For K2PdC2 (P-3m1), the strain along [0001] under uniaxial stress is sought at which the maximum zone-centre phonon frequency without LO shift equals 1871 cm⁻¹ to within 4 cm⁻¹. The runs are done with PBE in Quantum ESPRESSO. Runs are available only at -1.2, 0, +1.2 and +2.4 %.

A first calculation at +2.4 % yields 1786 cm⁻¹.

With the extreme setting, the first result was too low. The search therefore continued on the one remaining side with +1.2 %, which gave 1809 cm⁻¹.

A linear estimate points to roughly -2.0 %, so the next run is at the nearest setting, -1.2 %. It gives 1868 cm⁻¹.

This is within the tolerance. The search ends after three runs.